At which strain along [010] under uniaxial stress does the mean nearest-neighbour distance of GaIn3Te4 (Pmmm) reach 3.0471 Å, within 0.0030 Å? This is answered with r2SCAN calculations in VASP. The accessible settings are limited to -2.4, -1.6, -0.8 and 0 %, and no intermediate values can be run.

Starting at 0 %, the result is 3.0627 Å. It is known that stretching a crystal usually moves its atoms apart. With the current value too high, the search moves to −0.8 %, and the run returns 3.0467 Å. Here the result falls within the tolerance, which concludes the search. An interpolation between the runs places exactly 3.0471 Å at about −0.780 %.